Which strain along [100] under uniaxial stress gives AlGa2SbAs2 (Imm2) a mean nearest-neighbour distance of 2.5117 Å, within 0.0006 Å? Runs with PBEsol in GPAW 26.7.0 settle it. The search is limited to 0, +0.75, +1.5 and +2.25 %, as runs at other settings are not possible.

The search starts at 0 %, with a result of 2.5055 Å. +1.5 % comes next, because stretching a crystal usually moves its atoms apart and the value so far is too low. It gives 2.5134 Å. Since the target falls between 0 % and +1.5 %, a run at +0.75 % follows. It gives 2.5103 Å. Neither neighbour is within the tolerance: +0.75 % and +1.5 % bracket 2.5117 Å but both miss. Closest: +0.75 %, at 2.5103 Å. A straight line between the two gives roughly +1.09 %.